# Selecting one of the crystals of three elements by its minimum direct gap

With PBEsol in FLEUR, 13 crystals of three elements are calculated one at a time until a minimum direct gap within 0.20 eV of 3.95 eV is found. The structures used here come from an earlier relaxation carried out with r2SCAN.

Already available for all candidates is the mean atomic mass, tabulated below.

```
candidate          mean atomic mass (u)
Zr2TiO6 (P-3m1)                      36
Cs2GeH6 (Fm-3m)                      38
NaZnF3 (Pnma)                        29
NaTlS2 (R-3m)                        73
AlIn2P3 (Imm2)                       58
K2SiF6 (Fm-3m)                       24
LuYO3 (P3m1)                         62
AlInAs2 (I-42d)                      73
CuBiF4 (R-3m)                        58
Mg6Sb3As (R-3m)                      59
Ge5Te4Se (I4/mmm)                    95
NaCuCl2 (R-3m)                       39
ZnSiO3 (R-3)                         28
```

Among crystals of three elements, earlier calculations indicate that a higher mean atomic mass usually goes with a smaller minimum direct gap, and the search is guided accordingly.

The search starts with Mg6Sb3As, which gives 0.20 eV. The result falls short of the target. The next candidate therefore has a lower mean atomic mass: K2SiF6 (24 u), which gives 7.59 eV. The last two results, taken on a straight line, point to a mean atomic mass of about 41 u. The next candidate is therefore NaCuCl2 (39 u), giving 1.48 eV. Joining the two latest results by a straight line places the target near a mean atomic mass of 33 u. Zr2TiO6, with 36 u, is the nearest remaining candidate and yields 2.04 eV. Since the value lies below the target, ZnSiO3 is chosen for its lower mean atomic mass of 28 u. Its result is 4.16 eV. On a linear estimate the target corresponds to a mean atomic mass of about 29 u. Among those left, NaZnF3 lies closest with 29 u. Its result is 3.82 eV. This crystal is therefore the one sought, and no further candidates are examined.